Finding the strain along [1-100] under uniaxial stress that gives Al2PN (R3m) a chosen volume per atom

Using PBEsol in Quantum ESPRESSO 7.5, I searched for the strain along [1-100] under uniaxial stress at which Al2PN (R3m) has a volume per atom of 15.09 Å³, with a tolerance of 0.01 Å³. The calculations were limited to the settings -1, 0, +1 and +2 %. Any answer therefore refers to one of these values rather than to a point in between.

At 0 %, the first calculation gives 14.94 Å³. It is known that stretching a crystal usually gives it more volume. As the result up to this point was too low, this pointed towards +1 %, which gave 15.01 Å³. A linear estimate from the last two runs puts the target at roughly +2.1 %, so the next run was at +2 %, the closest setting available. It gives 15.09 Å³. Since this is within the tolerance, the search stopped at this point, having taken three runs.